Among 15 crystals of space group P1, we want one whose band gap comes to 1.9 eV, within 0.2 eV. The calculations use PBE in VASP 6.6.1, one candidate at a time. A different method, PBEsol, was used earlier to relax the crystal structures.

Before we start, the table shows the known mean atomic mass of every candidate.

| candidate | mean atomic mass (u) |
|---|---|
| Ge2Sn2TeSeS2 | 82 |
| Ti2SiGeN4O2 | 28 |
| ScAlGa2O6 | 31 |
| ZrHf2Si3O12 | 40 |
| Mg4Si2GeSnN8 | 29 |
| MnIrB2P2 | 55 |
| LaYSiGeO7 | 40 |
| GeSeS | 61 |
| ZrHf2Sn3N8 | 65 |
| Al2Ga3InAs4P2 | 62 |
| Al2GaIn3As4P2 | 69 |
| Al2Ga3InAs2N4 | 49 |
| AlGa3In2N6 | 46 |
| ZrHf2Ge3N8 | 56 |
| AlGaIn4As4P2 | 76 |

Earlier results tell us something useful about crystals of space group P1: when the mean atomic mass is higher, the band gap is mostly smaller. This guides which candidate we pick. First we calculate ZrHf2Ge3N8 and get a band gap of 2.3 eV. Too high. So we look for a higher mean atomic mass and choose Al2Ga3InAs4P2, at 62 u. Its result is 1.1 eV. That is too low, so next we try a crystal with a lower mean atomic mass: GeSeS, whose mean atomic mass is 61 u. It gives 1.8 eV. This is the one we were after, with the target of 1.9 eV met, and the search ends after three runs.